We look for the biaxial strain in the (001) plane that gives ZrTiSi3Ge (C2) an in-plane stress of -5.9 GPa, within 0.8 GPa. Each run is an LDA calculation in GPAW. Runs were possible at a fixed set of settings only. These were -2, -1, +1 and +2 %.

We start at -1 %. The result is -3.5 GPa.

The current value is too high. Here the physics helps, since more stretching needs more tensile stress. The next setting is therefore -2 %. It gives -7.3 GPa.

The search ends without a match. The target of -5.9 GPa lies between the results for -2 % and -1 %, two neighbouring settings. Neither result is within the tolerance. The closest is -2 %, with -7.3 GPa. A straight line between the two results reaches the target at about -1.6 %.